Using PBEsol in VASP, we look for the biaxial strain in the (001) plane that brings the mean nearest-neighbour distance of MgO (rock salt) to 2.0758 Å, allowing a tolerance of 0.0010 Å. No settings other than 0, +0.8, +1.6 and +2.4 % were considered in the runs.

At 0 %, the initial run returns 2.1049 Å. Starting from an end setting, the search obtained a value above the target, so only settings on the opposite side remain under consideration. Of these, +1.6 % is taken next and gives 2.0851 Å. Fitting a straight line to the last two results gives an estimate of about +2.35 %. The nearest available choice is +2.4 %, where the calculation returns 2.0759 Å. This meets the target of 2.0758 Å within the tolerance, which concludes the search after three runs.

For reference, all of these runs are collected in the following table in the order they were made.

```
strain (%)  mean nearest-neighbour distance (Å)
0                                        2.1049
1.6                                      2.0851
2.4                                      2.0759
```